SnSiO4 (Pmmm): finding the pressure that gives the wanted density

We look for the pressure at which the density of SnSiO4 (Pmmm) reaches 5.850 g/cm³, within 0.020 g/cm³, and answer this with rigid-ion Morse calculations in LAMMPS. At present the workflow accepts just the settings 0, 5, 10 and 20 GPa.

We start at 0 GPa and get 5.737 g/cm³. The result so far is too low. Since pressure raises the density, the search moves to 10 GPa, which gives 5.947 g/cm³.

Drawing a straight line through the last two results, we expect the target at about 5.4 GPa. The closest setting we can use is 5 GPa, which gives 5.845 g/cm³. This lies within the tolerance, and the search closes after three runs.